# Looking through crystals of space group I422 for the right volume per atom

The question was which of 10 crystals of space group I422 has a volume per atom of 20.1 Å³, within 0.5 Å³. I calculated the volume per atom one candidate at a time with PET-MAD-S 1.6 in UPET 0.3.1. Each candidate's mean atomic mass was known in advance:

```
candidate    mean atomic mass (u)
Al4CuIr                      60.6
CsKH2F4                      31.3
NaCuB2Te4                    77.3
ZnAl4Cu                      39.5
NaLiSn4Cl10                  53.7
GaIn3P4                      67.3
AuPdPb4                     188.7
NaAgAu2F8                    56.4
In4CuAu                     120.0
NaLiIn2Te4                   96.2
```

Among crystals of space group I422, a higher mean atomic mass has mostly gone with a larger volume per atom in earlier results. That steered which candidate I picked next.

First up was Al4CuIr, with a result of 15.1 Å³. Since the result was too low, I moved to a crystal with a higher mean atomic mass, NaLiIn2Te4 (96.2 u), and got 30.6 Å³. The last two results, joined by a straight line, point to a mean atomic mass of about 72.1 u. Among those left, GaIn3P4 is closest with 67.3 u. Its result was 19.8 Å³. That matches the target of 20.1 Å³, so the search among the crystals ended here after three runs.